### Selecting a crystal from the films that contain silver by its work function

Among 13 films that contain silver, we searched for one with a work function of 4.822 eV, within 0.030 eV, calculating one candidate at a time with VASP at the PBEsol level.

Table entries below give the mean nearest-neighbour distance of each candidate as known from earlier calculations.

```
candidate        crystal structure                    film  mean nearest-neighbour distance (Å)
Ag6Au(11-20)                   R-3                  11.4 Å                                2.796
Zn2AgAu(110)               Heusler                   4.4 Å                                2.681
Al2CuAg(110)                  P4mm                   5.9 Å                                2.631
NiAg(110)                CsCl type                  17.0 Å                                2.568
Ag3O4(010)                  P2_1/c                   9.2 Å                                2.000
CoCuAg2(100)                  Ama2                   6.5 Å                                2.517
Al3Cu2Ag(100)                   C2                   6.8 Å                                2.605
InAg2Au(11-20)                P3m1                   4.5 Å                                2.750
InAgSn(11-20)                 P3m1                   6.7 Å                                2.796
MgAgPtSi(10-10)                  –  7 Å, Ag at the surface                                2.516
Co2Ag(110)                  I4/mmm                   3.8 Å                                2.377
MgAg3(111)              Cu3Au type                   7.1 Å                                2.871
AgW3(010)                     Immm                   6.6 Å                                2.676
```

Earlier results for films that contain silver show that those with a larger mean nearest-neighbour distance mostly have a smaller work function. This guides the choice among the candidates. For the first candidate, MgAg3(111), the calculation gives 4.270 eV. Since the result falls short of the target, we moved to a smaller mean nearest-neighbour distance and calculated Al2CuAg(110) (2.631 Å), obtaining 4.453 eV. Being too low, this led us to a candidate with a smaller mean nearest-neighbour distance, namely MgAgPtSi(10-10) (2.516 Å), for which the calculation gives 4.489 eV. As the result is too low, Co2Ag(110) was taken next because of its smaller mean nearest-neighbour distance, 2.377 Å, and it gives 4.817 eV. As this value agrees with 4.822 eV within the tolerance, this is the crystal sought, and the search ends here.